The goal is a refractive index of 2.40, within 0.03, among 12 crystals of three elements. We calculate candidates one by one with PBEsol in VASP. The table below lists the minimum direct gap of each candidate from earlier calculations.

```
candidate  structure  minimum direct gap (eV)
YTlS2       P6_3/mmc                      2.4
SrCaH4        Pmc2_1                      3.6
Al3BiO6           R3                      2.8
MgSiS3           R-3                      1.8
Mg4ZnO5         I4/m                      3.8
LuAlO3      P6_3/mmc                      3.8
GeCO4            I-4                      5.2
MgZn5S6         P3m1                      2.2
MgSnN2          R-3m                      2.1
SiGeS4           I-4                      2.6
HfSi5N8          I-4                      3.4
MgZn3S4         P3m1                      2.3
```

Among crystals of three elements, a larger minimum direct gap mostly goes with a lower refractive index, according to earlier results. This guides which candidate we try.

The first candidate is GeCO4, and its refractive index comes out as 1.76.

We need a higher result, so we take HfSi5N8, with a smaller minimum direct gap of 3.4 eV. The calculation gives 2.31.

Fitting a straight line to the last two results gives about 3.1 eV for the minimum direct gap. The closest candidate left is Al3BiO6 (2.8 eV), which yields 2.19.

Al3BiO6 moves the result away from the target, which shows the limits of the minimum direct gap as a guide. Since the value is too low, we try MgSnN2, which has a smaller minimum direct gap (2.1 eV). It gives 2.58.

A straight line through the last two results puts the target at a minimum direct gap of about 2.4 eV. Of the crystals left, YTlS2 comes nearest, with 2.4 eV. It gives 2.76.

The result for YTlS2 moves away from the target, against the rule of thumb, so the minimum direct gap does not decide everything. Since the value is too high, we try SiGeS4, which has a larger minimum direct gap (2.6 eV). It gives 2.42.

So this crystal is the one we look for, found after six runs.